# A screen of crystals of space group Pmmm by effective electron mass

We looked among 8 crystals of space group Pmmm for one whose effective electron mass came to 0.352 mₑ, within 0.003 mₑ, calculating one candidate after another with LDA in CP2K. The band gap of the candidates had been calculated before, and the values appear in the table below.

```
candidate   band gap (eV)
Y2InN3              0.538
KAgBr2              1.393
Y2ScInN4            0.527
Sc2AlInN4           0.692
SiGeSn6O16          1.362
K4BrCl3             4.525
YScInN3             0.660
ZnCd2Br4F2          1.459
```

The choice of candidates drew on a pattern seen earlier in crystals of space group Pmmm: where the band gap was larger, the effective electron mass was mostly larger as well. The first candidate was Y2InN3, with an effective electron mass of 0.133 mₑ. With the result too low, the next pick was K4BrCl3, whose band gap was larger at 4.525 eV. It gave 0.351 mₑ. This was the crystal in question, since its value lay within the tolerance of the target.